**A search over biaxial strain in the (001) plane for a target density in Na2Se (antifluorite)**

At which biaxial strain in the (001) plane does Na2Se (antifluorite) reach a density of 2.70 g/cm³, within 0.01 g/cm³? We determine this by PBE+D3(BJ) calculations with CP2K 2026.2. No settings other than 0, +1, +2 and +3 % can be used for a run.

At +3 %, the first calculation gives 2.59 g/cm³. Known from physics: stretching a crystal usually lowers its density. With the current value too low, the search moves to +2 % and obtains 2.63 g/cm³. Drawing a straight line through the last two results, we expect the target near +0.2 %. The closest setting we can use is 0 %. It gives 2.70 g/cm³. This lies within the tolerance around the target of 2.70 g/cm³, so the search ends after three runs.